Among 11 crystals that contain selenium, the task is to find one with a minimum direct gap of 2.785 eV, within 0.100 eV. Candidates were run with r2SCAN in GPAW 26.7.0, one by one. The crystal structures were relaxed beforehand with LDA, a different method from the one used for the values here. The mean atomic mass of every candidate is already known and is listed below.

| candidate | structure | mean atomic mass (u) |
|---|---|---|
| NaAlSeS | R3m | 40.3 |
| Mg4Te3Se | P3m1 | 69.9 |
| ZnSe | zinc blende | 72.2 |
| Cd2TeSe | P3m1 | 107.8 |
| ZnSe | wurtzite | 72.2 |
| Sc2ZnSe2S2 | Cmm2 | 53.9 |
| K2Se | antifluorite | 52.4 |
| Sc2GeTe2Se2 | Imm2 | 82.2 |
| LiBSe2 | P3m1 | 43.9 |
| ZnGa2Se2S2 | Cmm2 | 61.0 |
| ZnIn2Se2S2 | Cmm2 | 73.9 |

For crystals that contain selenium, previous calculations suggest a simple rule: where the mean atomic mass is higher, the minimum direct gap is mostly smaller. The next candidate is picked accordingly.

The first candidate is Cd2TeSe, whose minimum direct gap comes out at 0.759 eV. Too low, so we looked for a lower mean atomic mass. The choice is Mg4Te3Se, whose mean atomic mass is 69.9 u, and the result is 2.762 eV. This crystal meets the target of 2.785 eV and is the one we wanted. The search took two runs.